Calculations with PBEsol in the unnamed plane-wave code are carried out at several values of the share of S replaced by Se until the volume per atom of Ba2CoCu2S2O2 (I4/mmm) lies within 0.06 Å³ of 16.35 Å³. The available runs are limited to the settings 0, 25, 50, 75 and 100 %.

At 100 %, the starting point, the result is 17.51 Å³. At the extreme setting used first, the value was too high. This leaves only the settings on one side to be tried. The run at 50 % gives 16.93 Å³. A straight line through the last two runs reaches the target at about 0 %. The nearest available setting, 0 %, gives 16.31 Å³. The search concludes at 0 %, where the value of 16.31 Å³ satisfies the target of 16.35 Å³, after three runs.

The complete sequence of runs is tabulated below.

| share replaced (%) | volume per atom (Å³) |
|---|---|
| 100 | 17.51 |
| 50 | 16.93 |
| 0 | 16.31 |